Finding the biaxial strain in the (0001) plane that gives SnS2 (CdI2 type) the wanted minimum optical phonon frequency

We seek the biaxial strain in the (0001) plane at which SnS2 (CdI2 type) attains a minimum optical phonon frequency of 206.7 cm⁻¹ to within 0.4 cm⁻¹, determining it through LDA calculations in VASP. Calculations are available only at -1, -0.5, 0, +0.5 and +1 %, so the answer has to be drawn from these settings.

The search begins at +1 %, where the result is 200.6 cm⁻¹. A value that is too low at the very end of the range leaves only the settings on one side to be tried, and the search accordingly moved to +0.5 %, where the result was 202.5 cm⁻¹. On a linear estimate the target lies at about -0.61 %, and at -0.5 %, the nearest setting available, one obtains 206.9 cm⁻¹. The result is therefore close enough to the target, and the search concluded after three runs.

The following table gathers all of the runs just described, kept in their original sequence.

| strain (%) | min. optical phonon at Γ (cm⁻¹) |
|---|---|
| 1 | 200.6 |
| 0.5 | 202.5 |
| -0.5 | 206.9 |